# Which of the crystals of space group P-3m1 has the wanted volume per atom

Target: a volume per atom of 17.1 Å³, within 0.3 Å³. Candidates: 12 crystals of space group P-3m1. Each is calculated in turn with PBE in the unnamed plane-wave code.

Known mean atomic mass of the candidates:

\begin{tabular}{lr}
\hline
candidate & mean atomic mass (u) \\
\hline
CrNiTe2 & 91 \\
NbMoAs2 & 85 \\
SrMgNb2Pb2O9 & 57 \\
Ti4Al2CN & 34 \\
ZrSn2Pb3O9 & 73 \\
AuPtSn2 & 157 \\
CdSnPb4Te6 & 152 \\
Al3Pt2 & 94 \\
Cs2PtF6 & 64 \\
Sr3Nb2CdO9 & 47 \\
CdCu2GeO4 & 47 \\
Al6Ni3Ag & 45 \\
\hline
\end{tabular}

Earlier results for crystals of space group P-3m1 show that those with a higher mean atomic mass mostly have a larger volume per atom. This guides the choice of candidate.

First: SrMgNb2Pb2O9. Result: 13.4 Å³.

Since the value is too low, NbMoAs2 is tried next for its higher mean atomic mass of 85 u. It gives 17.0 Å³.

The result lies within the tolerance, so this is the crystal being sought.